The aim is to find, among 16 films that contain hydrogen, a crystal whose electron affinity is 5.47 eV within 0.20 eV. We use PBE in VASP 6.6.1 and calculate one candidate at a time.

Earlier calculations give the band gap for every candidate, as listed here.

\begin{tabular}{lrrr}
\hline
candidate & crystal structure & film & band gap (eV) \\
\hline
CsMgHCl2(11-20) & – & 7 Å, H at the surface & 4.17 \\
Rb2KScH6(110) & Fm-3m & 9.7 Å & 2.66 \\
LaH3(110) & Fm-3m & 5.9 Å & 1.06 \\
RbBH4(001) & – & 10 Å, H at the surface & 5.60 \\
Sr2H3I(11-20) & P-3m1 & 4.2 Å & 3.07 \\
AgHF2(10-10) & R-3m & 7.8 Å & 0.66 \\
InHO2(100) & Pmn2\_1 & 10.0 Å & 1.51 \\
MgH2(001) & rutile & 6.0 Å & 3.57 \\
ScH2Cl(11-20) & P6/mmm & 3.6 Å & 2.47 \\
Rb3B3H8F4(001) & – & 10 Å, F at the surface & 5.29 \\
CsRbH2(11-20) & R-3m & 11.0 Å & 2.03 \\
Rb5H4Cl(001) & I4/mmm & 6.2 Å & 2.78 \\
LiH(110) & rock salt & 4.2 Å & 2.67 \\
Cs3HBr2(11-20) & P-6m2 & 9.8 Å & 2.53 \\
SrCa2H2F4(110) & – & 10 Å, H at the surface & 4.50 \\
AlH3(11-20) & R-3c & 11.2 Å & 1.73 \\
\hline
\end{tabular}

In earlier results for films that contain hydrogen, a larger band gap usually came with a smaller electron affinity. The search makes use of this.

For CsRbH2(11-20), the first candidate, the electron affinity is 1.00 eV.

That falls short. A crystal with a smaller band gap is next, namely AgHF2(10-10) at 0.66 eV, giving 5.43 eV.

The search ends here, since this crystal is the one sought.